Ba2SrTi3O9 (Amm2): finding the right biaxial strain in the (010) plane for a target minimum direct gap

Task: tune the biaxial strain in the (010) plane until Ba2SrTi3O9 (Amm2) has a minimum direct gap of 2.250 eV, within 0.020 eV. All runs are LDA in VASP 6.6.1. Before these calculations, all structures had been relaxed with PBEsol. The available settings are limited to -4.5, -3, -1.5 and 0 %, and the answer must be sought among these.

Starting point 0 %, result 2.321 eV. Since the first run already used an extreme setting and its value was too high, the search can only move one way. -1.5 % is next and gives 2.241 eV. Close enough to 2.250 eV, so we're done.